A target minimum direct gap among crystals of two elements

Which of 8 crystals of two elements reaches a minimum direct gap of 2.45 eV, within 0.20 eV? We answer this with TPSSh in VASP 6.6.1, calculating one candidate at a time. The calculations start from structures already relaxed with r2SCAN. Below, we list the mean atomic mass that is already known for each candidate.

\begin{tabular}{lrr}
\hline
candidate & structure & mean atomic mass (u) \\
\hline
ZnSe & P4\_2/mnm & 72.18 \\
CaO & rock salt & 28.04 \\
GeO2 & Pbcn & 34.88 \\
AlN & wurtzite & 20.49 \\
GaSb & wurtzite & 95.74 \\
ZnSe & zinc blende & 72.18 \\
GaSb & zinc blende & 95.74 \\
GeO2 & rutile & 34.88 \\
\hline
\end{tabular}

The search draws on a trend from earlier results: crystals of two elements with a higher mean atomic mass mostly have a smaller minimum direct gap.

For GeO2 (Pbcn), the first candidate, the calculation yields 3.32 eV.

Too high, so we choose ZnSe (P4_2/mnm), whose mean atomic mass is higher at 72.18 u. Its result is 2.36 eV.

This is the crystal the search looks for, so the search stops.